Problem: find the biaxial strain in the (0001) plane for which the density of MoP (WC type) is 7.571 g/cm³, within 0.020 g/cm³. Method: calculations with PBEsol, carried out in VASP. Only the settings -1.2, 0, +1.2 and +2.4 % are available for the runs, so the answer has to be one of these.

At 0 %, the first calculation gives 7.449 g/cm³.

The value so far is too low. Since stretching a crystal usually lowers its density, the next setting to try is -1.2 %, which gives 7.572 g/cm³.

The search is therefore complete after two runs, with the result within the tolerance.

If we interpolate between the runs, exactly 7.571 g/cm³ corresponds to about -1.19 %.